Which pressure gives AlPt (P2_13) a density of 12.49 g/cm³, within 0.02 g/cm³? Calculations with EAM in LAMMPS will tell us. Our options for the calculation are 0, 1.5, 3 and 6 GPa. Any answer has to be one of these.

Our first run is at 0 GPa, and it returns 12.04 g/cm³. We are too low at this point. The physics helps here: pressure raises the density. So we move to 1.5 GPa, and that gives 12.17 g/cm³. If the change were linear, the target would be at about 5.2 GPa. Nearest to that is 6 GPa, and the run there gives 12.50 g/cm³. Here the result is inside the tolerance, and the search is done after three runs.

Now lining up the runs in the order they were made gives the following table.

| pressure (GPa) | density (g/cm³) |
|---|---|
| 0 | 12.04 |
| 1.5 | 12.17 |
| 6 | 12.50 |